Identifying a crystal with a prescribed maximum zone-centre phonon frequency without LO shift among crystals of space group P4mm

To find a crystal among 13 crystals of space group P4mm whose maximum zone-centre phonon frequency without LO shift equals 176 cm⁻¹ within 30 cm⁻¹, we calculated the maximum zone-centre phonon frequency without LO shift candidate by candidate using PET-MAD-S 1.6 in UPET.

The table below gives the known mean atomic mass for every candidate.

| candidate | mean atomic mass (u) |
|---|---|
| Ta2NbRu4W | 130.37 |
| LaB5C | 29.28 |
| Cu2PtRh | 106.27 |
| V3InCu3Pd | 70.59 |
| Ge3Sb5 | 103.34 |
| KNbO3 | 36.00 |
| CuAu2Sn | 144.05 |
| La2AsClF2 | 71.03 |
| Ta2Mo2Si7Ge | 68.59 |
| TiGeO3 | 33.70 |
| TiNbPtRu | 109.23 |
| Na2Mg2SbP | 41.22 |
| Zr2Ge2PCl | 65.69 |

Earlier results for crystals of space group P4mm link a higher mean atomic mass to a lower maximum zone-centre phonon frequency without LO shift in most cases, and this tendency served as a guide in choosing among them.

The first candidate, TiGeO3, gives a maximum zone-centre phonon frequency without LO shift of 833 cm⁻¹. The value exceeds the target, and we therefore selected Cu2PtRh, whose mean atomic mass of 106.27 u is higher. Its calculation gives 245 cm⁻¹. A straight line through the last two results puts the target at a mean atomic mass of about 114.79 u. Of the candidates left, TiNbPtRu comes nearest, with 109.23 u. It gives 277 cm⁻¹. Contrary to the rule of thumb, the result for TiNbPtRu moved away from the target, indicating that the mean atomic mass is not the sole factor, and the search continued with the remaining candidates. As the value lies above the target, the search continued with Ta2NbRu4W, which has a higher mean atomic mass of 130.37 u and gives 208 cm⁻¹. A straight line through the last two results puts the target at a mean atomic mass of about 140.17 u. Of those left, CuAu2Sn comes nearest (144.05 u), and it gives 184 cm⁻¹. This candidate is accordingly the crystal in question, which brought the search to an end.